The question was which of 13 crystals that contain gallium has a minimum direct gap of 0.348 eV, within 0.060 eV. The minimum direct gap was calculated with PBEsol in VASP 6.6.1, for one candidate at a time.

From earlier calculations, the following values of mean nearest-neighbour distance are available for the candidates:

| candidate | structure | mean nearest-neighbour distance (Å) |
|---|---|---|
| Ga3AlAs4 | Pmm2 | 2.45 |
| GaInO3 | R32 | 2.03 |
| AlGa2As3 | P6_3mc | 2.45 |
| GaBPN | Pmn2_1 | 1.76 |
| GaCuTe2 | I-42d | 2.57 |
| GaInN2 | P6_3mc | 1.98 |
| Ga4N3F3 | C2 | 1.95 |
| Y6ScGaN8 | C2/m | 2.34 |
| AlGaAsP | Pmc2_1 | 2.38 |
| Ga3AsP2 | P3m1 | 2.37 |
| Ga3InO6 | R3 | 1.96 |
| ScGaIn2N4 | I-4 | 2.03 |
| Al2Ga2InN5 | Cm | 1.93 |

Earlier results for crystals that contain gallium show that those with a larger mean nearest-neighbour distance mostly have a smaller minimum direct gap, and this was used to guide the choice of candidates. A value of 1.204 eV was obtained for AlGaAsP, the first candidate. Too high a result was obtained, and the next candidate, GaCuTe2, was picked for its larger mean nearest-neighbour distance of 2.57 Å. Its result is 0.347 eV. This crystal is therefore the one that was looked for, and the search was ended there.